Search over pressure for a target volume per atom in CoNi2WO6 (R3)

The task is to find the pressure at which the volume per atom of CoNi2WO6 (R3) reaches 10.05 Å³, within 0.02 Å³, using PBE calculations in GPAW. The available settings were limited to 0, 2, 4, 6 and 8 GPa.

The first run, at 0 GPa, gives 10.46 Å³.

The value so far is too high. Since pressure lowers the volume per atom, the next setting is 2 GPa, which gives 10.33 Å³.

Drawing a straight line through the last two results puts the target at about 6.3 GPa. Of the available settings, 6 GPa is nearest, and it gives 10.10 Å³.

That step was in the right direction yet too small. Going further, to 8 GPa, gives 9.99 Å³.

The search ends without a match. Settings 6 GPa and 8 GPa are neighbours and their results bracket 10.05 Å³, yet both fall outside the tolerance. Of the two, 6 GPa comes closest at 10.10 Å³. Linear interpolation puts the target at about 6.9 GPa.